Goal: find which of 12 crystals of space group P-6m2 has a density of 8.64 g/cm³, within 0.30 g/cm³. Candidates are calculated one at a time with PBEsol in ABINIT 10.8.3. The mean atomic mass of each candidate is already known:

| candidate | mean atomic mass (u) |
|---|---|
| Ta2AsP | 117 |
| Zr2TaSbN4 | 68 |
| Zr5C2N3 | 52 |
| TaCo6W | 90 |
| TiAl2Ag | 52 |
| TiTa3N4 | 81 |
| Mg3ZnSe4 | 57 |
| TaNb2C3 | 67 |
| ZrAlWC | 79 |
| In2CO | 64 |
| Ga2CO | 42 |
| TiAl2Cu | 41 |

The choice is guided by earlier results for crystals of space group P-6m2: there, a higher mean atomic mass mostly means a higher density.

We start with Ta2AsP. Its density comes out as 11.97 g/cm³. Above target. The next candidate, TaCo6W, has a lower mean atomic mass of 90 u and gives 13.17 g/cm³. TaCo6W goes against the expected trend and lands further from the target, so more than mean atomic mass matters here. The search continues. Since the value is too high, we pick In2CO, whose mean atomic mass is lower at 64 u. The result is 6.96 g/cm³. Linear estimate from the last two results: mean atomic mass about 71 u. Nearest remaining: Zr2TaSbN4, with 68 u, giving 8.99 g/cm³. The result is above the target, so the next candidate has a lower mean atomic mass. TaNb2C3, at 67 u, gives 8.63 g/cm³. This crystal fits the target within tolerance, so the search stops here.